For 12 crystals of three elements, the density is calculated with PET-MAD-S 1.6+D3(BJ) in UPET, candidate by candidate, until one reaches 5.697 g/cm³ within 0.100 g/cm³.

Already known for every candidate is the mean atomic mass, listed here:

```json
[
  {"candidate": "Re3Se4Cl (P-1)", "mean atomic mass (u)": 113.7},
  {"candidate": "Ca3NCl3 (Pm-3m)", "mean atomic mass (u)": 34.4},
  {"candidate": "Mo2TeSe3 (Imm2)", "mean atomic mass (u)": 92.7},
  {"candidate": "Hg3SeS2 (P3m1)", "mean atomic mass (u)": 124.1},
  {"candidate": "Ba2ZnAs2 (Ibam)", "mean atomic mass (u)": 98.0},
  {"candidate": "Mo4Se3S5 (P3m1)", "mean atomic mass (u)": 65.1},
  {"candidate": "AlInAs2 (R3m)", "mean atomic mass (u)": 72.9},
  {"candidate": "Cd8TeSe7 (P3m1)", "mean atomic mass (u)": 98.7},
  {"candidate": "Zn3CdS4 (P3m1)", "mean atomic mass (u)": 54.6},
  {"candidate": "AlIn5P6 (Pm)", "mean atomic mass (u)": 65.6},
  {"candidate": "Ag5Br4F (I4/mmm)", "mean atomic mass (u)": 87.8},
  {"candidate": "W3SeS5 (Cm)", "mean atomic mass (u)": 87.9}
]
```

Among crystals of three elements, a higher mean atomic mass mostly goes with a higher density, according to earlier results. This guides the choice of candidates.

First calculated is Ba2ZnAs2. Its density comes out as 5.450 g/cm³. The result is too low, so the next candidate has a higher mean atomic mass: Cd8TeSe7, with 98.7 u. It gives 5.635 g/cm³. This crystal is the one that was looked for, and the search ends after two runs.